For InN (zinc blende), the share of In replaced by Al was sought at which the shear modulus equalled 74.74 GPa to within 3.00 GPa. All runs used MACE-MPA-0 in MACE 0.3.16. Runs were possible only at 0, 25, 50, 75 and 100 %.

The search started at 100 %, which gave 116.01 GPa. The initial setting was at one end of the range, and the result was too high. All remaining candidates lay on one side of it. The next run used 50 % and gave 73.46 GPa. The tolerance was met, and the search ended here. An interpolation between the runs put exactly 74.74 GPa at approximately 51.5 %.